The thickness of a film with (010) faces at which BaSbBr (Fdd2) reaches a target electron affinity

The question is which thickness of a film with (010) faces gives BaSbBr (Fdd2) an electron affinity of 3.230 eV, within 0.030 eV. It is answered by calculations with PW91, carried out in SIESTA 5.4.2. Calculations are available only at the following settings: 5.1, 7.7, 10.2 and 12.8 Å.

The search begins at 7.7 Å, which gives 2.935 eV. Too low so far. To find out which way to move, a second run is made at 10.2 Å, and it yields 3.214 eV. The result agrees with the target of 3.230 eV within the tolerance, so the search stops here.